### Finding a crystal with the right band gap among crystals of space group R-3 that contain oxygen

The question here is which of 14 crystals of space group R-3 that contain oxygen has a band gap of 1.50 eV, within 0.20 eV. We calculate the band gap one candidate at a time with PW91 in FLEUR. The geometry of each crystal comes from an earlier relaxation with PBE.

The mean atomic mass is known for each crystal on the list:

| candidate | mean atomic mass (u) |
|---|---|
| Li2TaSbO6 | 41.26 |
| GeSn3O8 | 46.40 |
| TaNbAg2O6 | 58.56 |
| SiSn3O8 | 42.68 |
| LiTaO3 | 47.18 |
| TaAg2SbO6 | 61.44 |
| TiZnO3 | 32.25 |
| Ba2LaIrO6 | 70.18 |
| AlGaO3 | 28.94 |
| HfSn3O8 | 55.22 |
| MgGeO3 | 28.99 |
| Na2TaNbO6 | 41.58 |
| Y2ScAlO6 | 34.57 |
| Li2TaNbO6 | 38.37 |

For crystals of space group R-3 that contain oxygen, earlier results suggest that a higher mean atomic mass mostly goes with a smaller band gap. That tells us which candidate to try. Our first choice is MgGeO3, and we get 3.66 eV. The result exceeds the target. The next choice, LiTaO3, has a higher mean atomic mass of 47.18 u and gives 4.50 eV. That went the wrong way: LiTaO3 took us away from the target. The mean atomic mass is only a rough guide. Since the value is too high, we move to a crystal with a higher mean atomic mass, namely Ba2LaIrO6 at 70.18 u. Its result is 0.00 eV. A straight line through the last two results puts the target at a mean atomic mass of about 62.51 u. Of the crystals left, TaAg2SbO6 comes closest with 61.44 u, and it gives 1.61 eV. So this crystal is the one we wanted, and we are done.